At which biaxial strain in the (110) plane does the density of SrF2 (fluorite) come to 4.245 g/cm³, within 0.010 g/cm³? I settle this with PBE+D3(BJ)+SOC calculations in SIESTA. My calculations are restricted to the settings -2, -1, 0, +1 and +2 %, so I cannot evaluate any value in between.

I start at 0 %. The result is 4.293 g/cm³.

The result so far is too high. Since stretching a crystal usually lowers its density, I move to +2 %, which gives 4.199 g/cm³.

From a straight line through the last two results, I expect the target near +1.0 %. At +1 %, the nearest setting I can use, the result is 4.245 g/cm³.

With this the target is met, and I close the search after three runs.